We want to find the strain along [001] under uniaxial stress at which GaP (zinc blende) has a mean nearest-neighbour distance of 2.362 Å, give or take 0.001 Å. To get there, we run PBEsol in Quantum ESPRESSO 7.5. Keep in mind that the choices are 0, +1.5, +3 and +4.5 %. We can't do a run at any other setting.

We start at 0 % and get 2.354 Å. So far the result is too low. The physics helps here: stretching a crystal usually moves its atoms apart. Following that, we pick +1.5 %, which comes out at 2.359 Å. A linear estimate based on the last two runs says about +2.4 %. The nearest setting we have is +3 %, giving 2.364 Å. The target of 2.362 Å lies between the results for +1.5 % and +3 %, which are neighbouring settings, but neither one is within the tolerance. The closer of the two is +3 %, at 2.364 Å. A straight line between the two results would hit the target at about +2.4 %.